## A search by volume per atom among crystals of space group P3m1

The task is to find, among 12 crystals of space group P3m1, one with a volume per atom of 23.7 Å³, within 0.3 Å³. Candidates are calculated one by one with MACE-MPA-0+D3(BJ) in MACE. Known beforehand: the mean atomic mass of every candidate.

| candidate | mean atomic mass (u) |
|---|---|
| ZnCdSe2 | 84 |
| In6SbAs2P3 | 88 |
| Zn5PbS6 | 61 |
| ZrSi2SnO8 | 33 |
| Ga8Se5S3 | 66 |
| BiPTe2 | 124 |
| AlIn3P4 | 62 |
| In4TeSeS2 | 91 |
| Mg2TeSe | 64 |
| MgZn2Te3 | 90 |
| In4SbAs2P | 95 |
| In2AsP | 84 |

Earlier data on crystals of space group P3m1 help here. Those with a higher mean atomic mass tend to have a larger volume per atom. So the mean atomic mass points to the next candidate.

1. The first candidate is BiPTe2. Its volume per atom comes out at 28.2 Å³.
2. The last result is too high. So a crystal with a lower mean atomic mass is next: MgZn2Te3, with 90 u. It gives 30.2 Å³.
3. With MgZn2Te3 the result got worse, not better. So the mean atomic mass is not the whole story. The search continues. Since the result is too high, the next candidate has a lower mean atomic mass. This is ZrSi2SnO8, with 33 u. Its result: 22.5 Å³.
4. Since the result is too low, the next candidate has a higher mean atomic mass. This is Zn5PbS6, with 61 u. Its result: 21.3 Å³.
5. For Zn5PbS6 the value went the wrong way. The rule of thumb failed here. The mean atomic mass is not the only factor. The search continues. Since the result is too low, the next candidate has a higher mean atomic mass. This is In2AsP, with 84 u. Its result: 27.2 Å³.
6. By a linear estimate the target lies at a mean atomic mass near 70 u. Among those left, Ga8Se5S3 is closest (66 u). Its result: 23.7 Å³.

This is the crystal that was sought.